# A target effective electron mass among crystals of four elements

The task is to find, among 12 crystals of four elements, a crystal with an effective electron mass of 0.44 mₑ, to within 0.05 mₑ. Each candidate is calculated separately with LDA in VASP. The geometries used here come from earlier relaxations with PBE. The table below lists the band gap of each candidate from earlier calculations.

| candidate | structure | band gap (eV) |
|---|---|---|
| ZrHfSi2O8 | P2 | 3.550 |
| AlInCdO4 | Imma | 1.343 |
| HfSi2SnO8 | I-4m2 | 2.519 |
| SrSn2PbO6 | P4/mmm | 0.951 |
| LiGaAsI | R3m | 0.557 |
| Sc2AlInN4 | I-4m2 | 1.349 |
| ZrSiN2O | Cc | 3.241 |
| La2YAlO6 | P4/mmm | 1.773 |
| CsTlSnF6 | P3m1 | 4.755 |
| ZrSiGeO6 | P2 | 4.222 |
| ZrHfTi2O8 | P2 | 2.665 |
| Sr2ZrSnO6 | C2/m | 3.736 |

The search is guided by earlier results for crystals of four elements: where the band gap is larger, the effective electron mass is mostly larger too.

First we calculate ZrSiN2O: the effective electron mass is 2.29 mₑ.

Since the value is above the target, the next choice is LiGaAsI, whose band gap is smaller at 0.557 eV. The result is 0.06 mₑ.

The last two results, joined by a straight line, point to a band gap near 1.014 eV. Running SrSn2PbO6, whose band gap of 0.951 eV is the nearest among those left, gives 0.21 mₑ.

Drawing a straight line through the last two results gives a band gap of about 1.555 eV for the target. Next, then, is Sc2AlInN4 (1.349 eV), with 0.47 mₑ.

The search ends with this crystal, which meets the target after four runs.